The task is to find a crystal with an in-plane Young's modulus of 51.0 N/m, within 3.0 N/m, among 9 single layers. Each candidate is calculated separately with PBE in CP2K. Previous calculations supply the mean nearest-neighbour distance for all candidates. They are listed below.

| candidate | mean nearest-neighbour distance (Å) |
|---|---|
| Ta2SiTe2 | 2.6590 |
| GeI2 | 3.0479 |
| ZrSeS | 2.6127 |
| GeSnC2 | 1.9245 |
| Sn2SeS3 | 2.6416 |
| Ta2SiSe2 | 2.5688 |
| Ta2SiS2 | 2.5125 |
| ZrTeSe | 2.7797 |
| WMoTe4 | 2.7528 |

Among single layers, a larger mean nearest-neighbour distance has in earlier results mostly gone together with a lower in-plane Young's modulus. The search draws on this tendency.

We begin with Ta2SiTe2, which gives 121.1 N/m.

Since the value is too high, the next candidate should have a larger mean nearest-neighbour distance. For GeI2 (3.0479 Å), the result is 23.9 N/m.

This is too low, so a crystal with a smaller mean nearest-neighbour distance comes next. It is ZrTeSe, with a mean nearest-neighbour distance of 2.7797 Å, and it gives 49.0 N/m.

With this result the target is met within the tolerance. This crystal is the answer, and the search took three runs.